### Finding the biaxial strain in the (100) plane that gives Cu2As2O7 (C2) a target in-plane stress

The aim of this search is to find the biaxial strain in the (100) plane at which the in-plane stress of Cu2As2O7 (C2) reaches 2.113 GPa, within 0.200 GPa. Each run is a SevenNet-l3i5 calculation in SevenNet. Runs are available only at the following settings: -2, -1, +1 and +2 %.

Starting at -1 %, the calculation returns -1.134 GPa. The next setting follows from the fact that more stretching needs more tensile stress. Since the value so far is too low, the run is made at +2 %, and the result is 2.124 GPa. That is close enough to the target of 2.113 GPa, and the search stops after two runs. From an interpolation between the calculated runs, the value of exactly 2.113 GPa corresponds to about +1.99 %.